The task: find the biaxial strain in the (11-20) plane at which GeSn (wurtzite) has a density of 5.152 g/cm³, to within 0.020 g/cm³. Each run is a PBE calculation in the unnamed plane-wave code. The choice is limited to -1.2, 0, +1.2 and +2.4 %, the only settings at which runs can be made.

The search begins at 0 %, which gives 5.299 g/cm³. Because stretching a crystal usually lowers its density, a value that is too high points to +1.2 %. That run gives 5.208 g/cm³. From the last two runs, a linear estimate puts the target at about +1.9 %. At +2.4 %, the nearest available setting, the result is 5.117 g/cm³. The target 5.152 g/cm³ falls between the results of the neighbouring settings +1.2 % and +2.4 %. Both are outside the tolerance, so no setting succeeds. The nearest is +2.4 % with 5.117 g/cm³, and a line through both results crosses the target at roughly +1.9 %.